This search targets a density of 7.174 g/cm³ (within 0.010 g/cm³) for SnPbTe2 (P4/mmm) by varying the strain along [001] under uniaxial stress. All runs use r2SCAN in GPAW 26.7.0. The settings available to me were 0, +0.8, +1.6 and +2.4 %, and I have no results in between.

I start at 0 % and obtain 7.207 g/cm³.

At this point my result was too high. It is known that stretching a crystal usually lowers its density, so the next setting I chose was +0.8 %, and it yielded 7.155 g/cm³.

I end this search without a suitable setting. The target of 7.174 g/cm³ falls between the results of the neighbouring settings 0 % and +0.8 %, and both lie outside the tolerance. The better of them is +0.8 %, giving 7.155 g/cm³. A straight-line estimate between them puts the target near +0.51 %.